# Density of HfTiPb2O6 (Pmm2) as a function of biaxial strain in the (001) plane: locating a target value

This section determines, by PBEsol calculations in GPAW 26.7.0, the biaxial strain in the (001) plane that brings the density of HfTiPb2O6 (Pmm2) to 9.043 g/cm³ with a tolerance of 0.010 g/cm³. Runs may be carried out at 0, +0.8, +1.6 and +2.4 %, and at no other settings.

A first calculation at 0 % returns 9.105 g/cm³.

It is known that stretching a crystal usually lowers its density. With the present value too high, the search therefore moves to +1.6 %, which returns 8.967 g/cm³.

The last two points, joined by a straight line, meet the target at around +0.72 %. Taking the nearest available setting, +0.8 %, the result is 9.042 g/cm³.

The target is reached to within tolerance, and the search ends.